The task is to pick, from 12 crystals that contain oxygen, the one whose band gap is 10.300 eV within 0.300 eV. We work through the candidates one by one, using GLLB-SC in GPAW. The structures used here were relaxed beforehand with HSE06, another method. Before starting, it helps to list what we already know: the mean atomic mass of every candidate.

```
candidate  structure  mean atomic mass (u)
Ba2ZrTiO6       P4mm                 50.97
ZrSnO4          C2/m                 45.66
GaCuO2          R-3m                 41.32
TiZnO3        I4/mcm                 32.25
HfSiO4      I4_1/amd                 45.10
Sr3SiO          Imma                 61.39
SiO2           I-42d                 20.03
Al2O3           R-3c                 20.39
BaTiO3          Amm2                 46.64
Ta2ZnO6     P4_2/mnm                 58.14
NbAlPb2O6      Fm-3m                 63.03
SiO2          C222_1                 20.03
```

For crystals that contain oxygen, earlier results suggest that a higher mean atomic mass usually goes with a smaller band gap. This helps us decide which candidate to try. We start with Al2O3. The calculation gives 9.787 eV. We are below the target, so we go to SiO2 (I-42d), whose mean atomic mass of 20.03 u is lower. This gives 10.298 eV. This is within the tolerance of the target, so this crystal is the one we were looking for.